Using SevenNet-l3i5 in SevenNet, we calculate the density of 16 crystals that contain nitrogen one by one until a value of 10.125 g/cm³, within 0.300 g/cm³, is found. The mean atomic mass of each candidate is already known and is listed in the table below.

| candidate | structure | mean atomic mass (u) |
|---|---|---|
| ZrHf3N2 | Immm | 109.1 |
| Zr5CN4 | I4/mmm | 52.4 |
| GaIn2N3 | P3m1 | 56.9 |
| Hf2Ti3CN4 | R-3m | 56.9 |
| ScGa2InN4 | P-42m | 44.4 |
| Ga3InN4 | Pmn2_1 | 47.5 |
| Ag3NO4 | P-43n | 50.2 |
| TaNb2N3 | Amm2 | 68.1 |
| ZrHfN2 | P4/nmm | 74.4 |
| GaIn3As2N2 | R3m | 74.0 |
| Ti3GaN4 | P3m1 | 33.7 |
| ScAlIn2N4 | Cm | 44.7 |
| ZnAl6SnN8 | Pm | 28.6 |
| Pd2NCl | P4_2 | 65.6 |
| B3As2N | P3m1 | 32.7 |
| TaNbCN | Pm | 75.0 |

For crystals that contain nitrogen, earlier results indicate that the density is mostly higher where the mean atomic mass is higher. The choice of candidates follows this trend. The search opens with ScGa2InN4, which gives 5.483 g/cm³. We are below the target, so a crystal with a higher mean atomic mass comes next. For TaNbCN, with 75.0 u, the value is 10.950 g/cm³. Drawing a straight line through the last two results, we expect the target near a mean atomic mass of 70.4 u. The closest remaining candidate is TaNb2N3 (68.1 u), which yields 10.223 g/cm³. Since the result falls within the tolerance, the search ends with this crystal.